**Na3ClO (Pm-3m): volume per atom as controlled by biaxial strain in the (001) plane**

Using PET-MAD-S 1.6 in UPET, the biaxial strain in the (001) plane was adjusted from run to run to bring the volume per atom of Na3ClO (Pm-3m) to 17.884 Å³, within 0.020 Å³. The available settings are limited to 0, +0.5, +1 and +1.5 %.

The search begins at 0 %, which yields 17.736 Å³. It is known that stretching a crystal usually gives it more volume. As the value at this point was too low, +1 % was chosen next and returned 18.018 Å³. On a straight-line estimate the target falls at about +0.52 %, so the next run is at the nearest setting, +0.5 %. It gives 17.875 Å³. The value is accepted, being within the tolerance, and the search ends.